# HfS2 (CdI2 type): setting the mean nearest-neighbour distance by pressure

At which pressure does the mean nearest-neighbour distance of HfS2 (CdI2 type) reach 2.5167 Å, within 0.0020 Å? Calculations with HSE06+D3 in VASP answer this. Runs are possible only at 0, 2, 4 and 8 GPa.

A first calculation at 0 GPa returns 2.5322 Å.

It is known that pressure usually brings the atoms closer together. With the current value too high, that points to 4 GPa, and the run there gives 2.5103 Å.

By a linear estimate, the target lies at about 2.8 GPa. Running at the nearest setting, 2 GPa, yields 2.5204 Å.

The search ends without a match. Results for 2 GPa and 4 GPa, which are neighbours among the available settings, lie on either side of 2.5167 Å, yet both fall outside the tolerance. The nearer one is 2 GPa, with 2.5204 Å. Linear interpolation puts the target at roughly 2.7 GPa.